The task is to find, among 11 crystals of space group F-43m, one with a formation energy of -1.371 eV/atom to within 0.080 eV/atom. I run PBEsol in SIESTA 5.4.2 for one candidate after another.

Earlier calculations provide the mean nearest-neighbour distance for all candidates, as follows.

| candidate | mean nearest-neighbour distance (Å) |
|---|---|
| KGaHg2 | 3.12 |
| MgIn4HgS8 | 2.55 |
| Zn2AuGe | 2.76 |
| CaSO4 | 1.61 |
| InCuAgAu | 2.78 |
| BaSrZnWO6 | 2.12 |
| LuCu4Pt | 2.57 |
| SrSeO4 | 1.91 |
| CsClO4 | 1.78 |
| ScAlCdPt | 2.82 |
| ScAlCdCu | 2.80 |

Among crystals of space group F-43m, a larger mean nearest-neighbour distance has mostly gone with a higher formation energy in earlier results, and this guides my choice.

The first candidate is KGaHg2, with a formation energy of -0.076 eV/atom.

The result is above the target. Next is BaSrZnWO6, with a smaller mean nearest-neighbour distance of 2.12 Å, which gives -2.680 eV/atom.

From the last two results, a linear estimate puts the target at a mean nearest-neighbour distance of about 2.62 Å. Among the remaining crystals, LuCu4Pt is closest with 2.57 Å. It gives -0.433 eV/atom.

Linear estimate from the last two runs: a mean nearest-neighbour distance of about 2.38 Å. Of those left, MgIn4HgS8 (2.55 Å) is nearest and gives -0.756 eV/atom.

I did not find a suitable crystal. Based on the results and the guiding rule, the target of -1.371 eV/atom calls for a mean nearest-neighbour distance between 2.12 Å and 2.55 Å, and the candidates not yet computed all lie outside that range. Over four runs, the closest result was for MgIn4HgS8, with -0.756 eV/atom.